# Screening crystals of four elements for a target elastic constant C33

Calculations with MACE-MPA-0 in MACE 0.3.16 are run on 15 crystals of four elements in turn. The aim is an elastic constant C33 of 128 GPa. The tolerance is 10 GPa.

The table below gives the known volume per atom of each candidate. The values are taken from earlier calculations.

| candidate | volume per atom (Å³) |
|---|---|
| PdIrRuSi6 (P3m1) | 15.751 |
| Al2AsPO8 (I-4) | 16.896 |
| Mn2AlGaIn2 (P4mm) | 18.036 |
| GaIn3Cd2O8 (R-3m) | 13.789 |
| Al6As3P2N (P3m1) | 20.329 |
| GaBAsN (P3m1) | 13.237 |
| Al2Ga2AsP3 (R3m) | 21.398 |
| Cr3Fe3Ni2N2 (P-4m2) | 10.574 |
| Mg2ZrTiO6 (P4/mmm) | 12.723 |
| Ga3CuP2Te2 (P-4m2) | 24.340 |
| ScAlBN3 (P3m1) | 10.240 |
| KAg2PS4 (I-42m) | 23.418 |
| CoNi2TeO6 (R3) | 10.951 |
| Ba3Hf2SnO9 (P4/mmm) | 14.797 |
| SrGdCuO4 (I4mm) | 12.794 |

Earlier results cover crystals of four elements. They show that a larger volume per atom mostly comes with a lower elastic constant C33. The workflow uses this to pick candidates.

The first calculation is for PdIrRuSi6. The elastic constant C33 is 199 GPa. The result lies above the target. The search moves to a larger volume per atom. The next candidate is Mn2AlGaIn2, with 18.036 Å³. It yields 134 GPa. Its result matches the target of 128 GPa within the tolerance. This crystal is the one sought.